## Adjusting the biaxial strain in the (001) plane until ZnCuAs (half-Heusler) has the required mean nearest-neighbour distance

Goal: find the biaxial strain in the (001) plane at which ZnCuAs (half-Heusler) has a mean nearest-neighbour distance of 2.5154 Å (±0.0006 Å). All runs used PBEsol in GPAW. Runs are only available at -2, -1, 0, +1 and +2 %.

I started at 0 % and got 2.5185 Å.

Since stretching a crystal usually moves its atoms apart and the value so far is too high, -2 % is the next setting to try. It gives 2.5129 Å.

Drawing a straight line through the last two results gives about -1.1 %. At -1 %, the closest setting, the result is 2.5158 Å.

That meets the target of 2.5154 Å within the tolerance, so no further runs are needed.